**Controlling the volume per atom of WC (P-6m2) by uniaxial strain along z**

Calculations with r2SCAN in the unnamed plane-wave code serve to find the uniaxial strain along z that brings the volume per atom of WC (P-6m2) to 10.56 Å³, to within 0.02 Å³. Calculations are available only at 0, +0.5, +1, +1.5, +2, +2.5 and +3 %, so the answer must be chosen from these settings.

The first run, at 0 %, gives 10.42 Å³. It is known that stretching a crystal usually gives it more volume. The present value is too low, so the search moves to +1.5 % and obtains 10.57 Å³. The result is within the tolerance, which ends the search after two runs. Interpolation between the runs puts the exact value of 10.56 Å³ at about +1.400 %.